We ask which of 16 crystals of space group P-4m2 has a minimum direct gap of 0.5 eV, within 0.1 eV. The minimum direct gap is calculated with HSE06 in VASP 6.6.1, one candidate at a time. Structural relaxation had been carried out beforehand with r2SCAN, and these structures were used without change.

Each candidate's mean atomic mass, known beforehand, appears in the table below.

```
candidate,mean atomic mass (u)
ZnPbP2,83.6
AlGa2InAs4,72.6
In3CuSb2Te2,113.3
NbAlO4,30.6
GaBP2,35.6
CuInS2,60.6
Sr2CdSe2F2,69.1
HfGeO4,52.5
ScGa5N6,39.8
RbTiCuN2,45.0
MgCdTe2,98.0
CdZnS2,60.5
Al3CuP2Se2,45.5
HfTiO4,48.4
In3AgP2Se2,84.0
Mg2TeSe,63.8
```

Earlier results give a useful pointer here: among crystals of space group P-4m2, those with a higher mean atomic mass tend, in most cases, to have a smaller minimum direct gap.

The search starts with CuInS2, whose minimum direct gap is found to be 1.2 eV.

Since the value is too high, we move to a crystal with a higher mean atomic mass, namely Sr2CdSe2F2 at 69.1 u. Its result is 2.9 eV.

For Sr2CdSe2F2, the value moved the wrong way despite its mean atomic mass, which shows that other factors play a part. The search goes on. Since the value is too high, we move to a crystal with a higher mean atomic mass, namely In3CuSb2Te2 at 113.3 u. Its result is 0.5 eV.

That crystal meets the target within the tolerance, so the search concludes here, having taken three runs.